Which of 11 crystals of two elements comes to an electronic permittivity of 2.485, within 0.200, is found by calculating the candidates one after another with PBEsol in the unnamed code. The starting point is the band gap of each candidate, which earlier calculations have already supplied:

\begin{tabular}{lr}
\hline
candidate & band gap (eV) \\
\hline
SiO2 (P6\_522) & 5.737 \\
LaCl3 (P6\_3/m) & 3.885 \\
SrCl2 (fluorite) & 5.252 \\
La2O3 (Ia-3) & 3.424 \\
Bi2S3 (Pnma) & 1.214 \\
CeO2 (fluorite) & 1.986 \\
Nb2O5 (Pbam) & 2.553 \\
GaS (Pnnm) & 1.863 \\
KBr (rock salt) & 4.337 \\
Ga2O3 (C2/m) & 2.218 \\
Ge3N4 (P6\_3/m) & 2.087 \\
\hline
\end{tabular}

The choice of candidates is guided by what earlier results show for crystals of two elements: a larger band gap usually comes with a lower electronic permittivity.

First in line is Nb2O5, with a result of 4.427.

The result is above the target. Turning to a crystal with a larger band gap, we pick La2O3 (3.424 eV) and get 4.341.

The last result lies above the target, which calls for a larger band gap. The candidate KBr, at 4.337 eV, yields 2.617.

This is close enough to the target of 2.485, so this crystal is the one the search was looking for, found after three runs.